This section searches for the biaxial strain in its plane that brings the band gap of SbAsN2 (single layer) to 1.848 eV, within 0.006 eV. All runs use PBE in ABINIT 10.8.3. The calculations are possible at 0, +0.75, +1.5 and +2.25 % and at no other setting.

The first run, at 0 %, gives 1.874 eV. I start at one end of the range, and the result is too high. This leaves settings on one side only. With +0.75 %, the value becomes 1.849 eV. The result falls within the tolerance, so no further run is needed.